We search 11 crystals that contain carbon for an effective electron mass of 0.677 mₑ, allowing 0.040 mₑ. One candidate at a time is calculated with r2SCAN in GPAW 26.7.0.

From earlier calculations, the candidates have the following band gaps:

```
candidate  structure  band gap (eV)
GePbC2         P-4m2            0.6
Si3Ge2CN8         Pm            1.9
MgAl2C2        P-3m1            2.1
Si2SnCO8          C2            3.8
CaCdC2O6      P2_1/c            4.4
NaCO2         P2_1/c            3.8
Si8Ge7C           C2            0.6
BaCO3            R3m            5.2
Na2PtC2        P-3m1            0.5
CsLuC2O6        C2/c            5.0
GeC3O8            C2            5.1
```

Guide for the search: in earlier results for crystals that contain carbon, a larger band gap mostly came with a larger effective electron mass.

1. We start with Na2PtC2 and obtain 0.157 mₑ.
2. Below the target: the next choice is Si3Ge2CN8, with a larger band gap of 1.9 eV, giving 0.494 mₑ.
3. Too low, so we move to a larger band gap. For MgAl2C2, with 2.1 eV, the result is 0.362 mₑ.
4. Against the rule of thumb, MgAl2C2 moved the value away from the target. The band gap alone does not decide the outcome. To bring the value up, I turned to a crystal with a larger band gap. That was Si2SnCO8, at 3.8 eV, which gave 0.653 mₑ.

That meets the tolerance. The search ends here after four runs.